At which strain along [001] under uniaxial stress does MgCr2O4 (Cmcm) have a volume per atom of 9.607 Å³? We accept a deviation of 0.005 Å³. The calculations use PBE in Quantum ESPRESSO 7.5. Pick the setting from this list: -1, -0.5, 0, +0.5 and +1 %. Other values cannot be run.

First we calculate at 0 %. This gives 9.554 Å³. With +0.5 % we get 9.580 Å³. We chose this setting because the last value was too low and stretching a crystal usually gives it more volume. A straight line through the last two points crosses the target near +1.02 %. The closest setting we can run is +1 %. It gives 9.605 Å³. This is within the tolerance, so the search ends.